There are 13 crystals of space group P3m1 to choose from, and the aim is an effective hole mass of 0.27 mₑ, within 0.03 mₑ. Each candidate's effective hole mass is computed separately at the LDA level in CP2K.

Previous calculations provide the band gap for all of the candidates. These values are given below.

```
candidate,band gap (eV)
PTeI,0.80
MgPbS2,0.87
AlGaBN3,2.78
Zn3HgSeS3,0.74
Cd4Pb2Se3S3,0.84
Al6SbAs5,0.65
ScGa5N6,2.12
LaScO3,3.53
Si4SnC5,0.78
Al2InAsP2,0.67
ZnCd3Te4,0.69
AsTeI,0.97
InBN2,0.93
```

Among crystals of space group P3m1, a larger band gap has generally gone together with a larger effective hole mass in earlier results. The search makes use of this.

First in line is ZnCd3Te4, with a calculated effective hole mass of 0.17 mₑ.

To raise the result, a candidate with a larger band gap is needed, and MgPbS2 (0.87 eV) is calculated next, giving 0.61 mₑ.

Of the candidates not yet calculated, Zn3HgSeS3, with a band gap of 0.74 eV, lies nearest to the linear estimate of 0.73 eV. It gives 0.29 mₑ.

This is the crystal that was sought, and the search ends after three runs.